At what strain along [010] under uniaxial stress does the volume per atom of HfO2 (Pnma) reach 9.74 Å³, within 0.01 Å³? We answer this with PBEsol calculations in the unnamed code. Calculations can only be run at the following settings: -3, -2, -1 and 0 %.

We started at 0 %, which gives 9.79 Å³.

So far the result is too high, and stretching a crystal usually gives it more volume. That points to -2 %, which gives 9.69 Å³.

Drawing a straight line through the last two results suggests about -1.0 %. The nearest setting we can use is -1 %, giving 9.74 Å³.

Close enough to 9.74 Å³, so the search is complete.